I ask which of 12 crystals of space group P4/mmm has an elastic constant C12 of 39.01 GPa, within 5.00 GPa, and calculate the elastic constant C12 one candidate at a time with MACE-MPA-0 in MACE. I start from the volume per atom values of the candidates, known from earlier calculations and collected in the following table.

```
candidate,volume per atom (Å³)
Ba2GePbO6,14.482
Mg4PbAs2P2,24.522
Hf2Ag2O5,14.982
Cs2LiInI6,45.678
Cu5Ag,13.077
Li6BrClO2,12.412
ZrZn4As2P2,20.245
Cs2GaAuI6,41.558
ZrAlSiC,15.760
CdCoO2,12.113
TiAlCo6,11.584
CoPt,13.527
```

Since earlier results for crystals of space group P4/mmm mostly pair a larger volume per atom with a lower elastic constant C12, I use the volume per atom to pick which candidate to try.

For the first candidate, Ba2GePbO6, the calculation gives 64.48 GPa.

The value lies above the target, so I select ZrAlSiC, with a larger volume per atom of 15.760 Å³. I find 141.75 GPa.

Contrary to the rule of thumb, ZrAlSiC lies further from the target, which shows that the volume per atom alone does not decide the outcome. With the result above the target, I move to Mg4PbAs2P2, whose volume per atom of 24.522 Å³ is larger. The calculation gives 36.92 GPa.

Mg4PbAs2P2 meets the target with 36.92 GPa, reached after three runs.